The strain along [001] under uniaxial stress required for Si4Ge3SnC2 (Cm) to have a transverse strain of 0.369 %, within a tolerance of 0.050 %, is found through a series of GFN1-xTB calculations in tblite. Calculations are available only at the settings -2, -1, +1 and +2 %.

A first calculation at -2 % yields 0.533 %. The value obtained so far is too high. Since a crystal that is stretched in one direction usually shrinks across it, the next run uses -1 %, which gives 0.264 %. The search ends without a setting that satisfies the tolerance. The results for -2 % and -1 %, adjacent among the available settings, bracket the target of 0.369 % without falling within the tolerance of it. The closest result is 0.264 %, obtained with -1 %. A straight line between the two results meets the target near -1.4 %.